The aim here is to identify, among 11 crystals that contain gallium, a crystal whose Debye temperature equals 242.40 K within 10.00 K. Candidates are calculated one after another with PBEsol in VASP 6.6.1. For each candidate, the mean atomic mass is already available and is listed below.

| candidate | structure | mean atomic mass (u) |
|---|---|---|
| Ga2InN3 | I-4m2 | 49.4 |
| AlGa2InAsP3 | Pm | 56.1 |
| AlGa2SbP2 | Cm | 58.4 |
| AlGa2Sb3 | P3m1 | 88.6 |
| GaAg2BiO4 | P-3m1 | 69.8 |
| Al3GaIn2N6 | P3m1 | 38.7 |
| GaB2SbAs2 | I-4m2 | 60.5 |
| ScAlGa2N4 | P-42m | 33.4 |
| Al2Ga2BiSb3 | Pmm2 | 96.0 |
| Ga3AsP2 | I-4m2 | 57.7 |
| Ti2GaC | R-3m | 44.4 |

Earlier results for crystals that contain gallium show that those with a higher mean atomic mass mostly have a lower Debye temperature, and this guides the choice of candidates.

The first calculation, for AlGa2Sb3, gives a Debye temperature of 263.38 K. The result lies above the target. A candidate with a higher mean atomic mass is therefore selected, namely Al2Ga2BiSb3, at 96.0 u, and its calculation yields 236.57 K. This crystal thus satisfies the criterion, and the search ends here.